The question was at which biaxial strain in the (100) plane the effective hole mass of In8TeSe6S (Cm) comes to 0.26 mₑ, within 0.01 mₑ. We answered it with r2SCAN+D3(BJ) calculations in VASP 6.6.1. The accessible settings are restricted to -1.6, -0.8, 0, +0.8 and +1.6 %.

A first calculation at +1.6 % yielded 0.18 mₑ.

The search began at an extreme setting. That run gave a value below the target. All remaining candidates therefore lie on one side. The next run, at +0.8 %, gives 0.21 mₑ.

The last two runs define a straight line that meets the target at roughly -0.53 %. The nearest setting we could use was -0.8 %, and it gave 0.26 mₑ.

This meets the tolerance. In total, the search required three runs.